Screening crystals of space group P312 that contain tungsten for a specified formation energy

For 8 crystals of space group P312 that contain tungsten, the aim was to find one with a formation energy of -0.18 eV/atom, within 0.01 eV/atom. The formation energy was obtained one candidate at a time, with MACE-MPA-0 in MACE 0.3.16. Earlier calculations have already provided the mean nearest-neighbour distance of every candidate. These values are listed here:

```
candidate  mean nearest-neighbour distance (Å)
TaAl10W                                 2.7391
Al10WMo                                 2.7336
Al7Pt3WMo                               2.6720
Al7Ir3WMo                               2.6422
NbAl10W                                 2.7396
TiAl10W                                 2.7452
Al7Rh3WMo                               2.6328
Al7Ni3WMo                               2.6129
```

For crystals of space group P312 that contain tungsten, a larger mean nearest-neighbour distance has been found in earlier results to go mostly with a higher formation energy. The choice was guided by this.

First, Al10WMo was calculated, with a result of -0.20 eV/atom. Too low, so the search moved to a larger mean nearest-neighbour distance, choosing TiAl10W at 2.7452 Å. It gave -0.19 eV/atom. The tolerance is met, so this is the crystal that was being looked for.